# Looking among crystals of space group I-4 for one with a given maximum zone-centre phonon frequency without LO shift

Out of 10 crystals of space group I-4, which one has a maximum zone-centre phonon frequency without LO shift of 726.5 cm⁻¹ within 20.0 cm⁻¹? Candidates are calculated one at a time with MACE-MPA-0 in MACE 0.3.16 to answer this.

The mean atomic mass is already known for every candidate and is listed below.

```
candidate   mean atomic mass (u)
ScHf2TaO8                  59.24
MgZnPb2Sb4                123.89
LiAgB2Se4                  56.54
LiCdAgSiS4                 47.94
Sc2AlGaN4                  30.33
Ga4InP5                    54.86
BPO4                       17.63
HfNbGe2O8                  45.39
SiGe5N8                    35.95
AlPSe4                     62.31
```

The choice of candidates is guided by earlier results for crystals of space group I-4, in which a higher mean atomic mass has mostly gone together with a lower maximum zone-centre phonon frequency without LO shift.

1. Ga4InP5 was calculated first and gives a maximum zone-centre phonon frequency without LO shift of 349.3 cm⁻¹.
2. The value falls short, so the next choice is BPO4, whose mean atomic mass of 17.63 u is lower. Its result is 1086.9 cm⁻¹.
3. The last two results, joined by a straight line, suggest a mean atomic mass of about 35.82 u. That makes SiGe5N8 the next choice, with 35.95 u, and it returns 830.8 cm⁻¹.
4. A straight line through the last two results puts the target at a mean atomic mass of about 43.41 u. Of the remaining candidates, HfNbGe2O8 comes closest at 45.39 u, and it gives 680.4 cm⁻¹.

Unfortunately this one ends without a hit. Every result so far, read together with the rule that steered the search, points to a mean atomic mass between 35.95 u and 45.39 u, and none of the candidates we haven't tried yet lies in that range. For the record, HfNbGe2O8 came closest to 726.5 cm⁻¹ with 680.4 cm⁻¹.